Which of 10 films with (11-20) faces has an ionisation energy of 4.7 eV, within 0.1 eV? To find out, we calculate the ionisation energy with PBE+D3 in CP2K 2026.2, one candidate at a time. Keep in mind that a different method, PBE, was used to relax the crystal structures before these calculations were done. The table below lists the band gap for each candidate, taken from earlier calculations.

```
candidate          crystal structure             film  band gap (eV)
LiGaAsI(11-20)                   R3m            8.3 Å           1.37
LiMgH3(11-20)                    R3c            7.4 Å           3.09
Al2GaSb3(11-20)                 P3m1            4.4 Å           1.30
Ga4SbAsP2(11-20)                 R3m            6.1 Å           0.31
Ga2In2AsP3(11-20)                R3m            6.1 Å           0.57
Ge5Sn(11-20)                    P3m1  6.3 Å, H-capped           0.97
AlGaInN3(11-20)                 P3m1            8.2 Å           0.88
Ga5SbAs2P2(11-20)                R3m            4.1 Å           1.56
CaGa2P2(11-20)              P6_3/mmc            3.9 Å           0.67
ZnCdTeSe(11-20)                  R3m            8.8 Å           1.48
```

Among films with (11-20) faces, earlier results show that the ionisation energy is mostly higher when the band gap is larger. This guided which candidate we tried.

Our first choice is Ga5SbAs2P2(11-20), with a calculated ionisation energy of 5.3 eV. The result is above the target. Following the rule of thumb, we turn to a smaller band gap and try CaGa2P2(11-20) (0.67 eV), which gives 3.8 eV. A linear estimate from the last two results points to a band gap of roughly 1.20 eV. Among the crystals not yet calculated, Al2GaSb3(11-20) is nearest at 1.30 eV, and we obtain 5.0 eV. A straight line through the last two results puts the target at a band gap of about 1.14 eV. Of the candidates left, Ge5Sn(11-20) comes nearest, with 0.97 eV, and it gives 4.7 eV. That matches the target of 4.7 eV, and so this crystal is the one sought. The search took four runs in total.